Calculations at the PET-OMAD-S level in UPET are used here to find, one by one, which of 10 crystals that contain silicon has an elastic constant C44 of 15 GPa, within 3 GPa.

Each candidate's formation energy, taken from earlier calculations, appears in the following table.

```
candidate          formation energy (eV/atom)
SrZnPdSi2 (I-4m2)                      −0.598
Si3Ge11 (R3m)                           0.009
Pt6SiGe2 (P-6)                         −0.469
MoSi2 (I4/mmm)                         −0.598
Si5Ge6Sn (P-4m2)                        0.035
Si2Sn3Pb3 (P3m1)                        0.279
SrAl2Si2 (P-3m1)                       −0.300
Zr2Ta3Si2C3 (R3m)                      −0.678
TaNbSi (P3m1)                          −0.053
SiSnPb2 (P3m1)                          0.330
```

For crystals that contain silicon, earlier results indicate that elastic constant C44 mostly falls where formation energy is higher. The search uses this to pick candidates.

1. For the first candidate, SrAl2Si2, the elastic constant C44 comes out at 35 GPa.
2. Since the result is above the target, Si3Ge11 is chosen next for its higher formation energy of 0.009 eV/atom. Its result is 37 GPa.
3. The result for Si3Ge11 moved away from the target, against the rule of thumb, so formation energy is not all that counts. The search goes on. Since the result is too high, Si2Sn3Pb3 is chosen next for its higher formation energy of 0.279 eV/atom, and it gives 13 GPa.

This crystal is the one that was looked for, and the search ends here.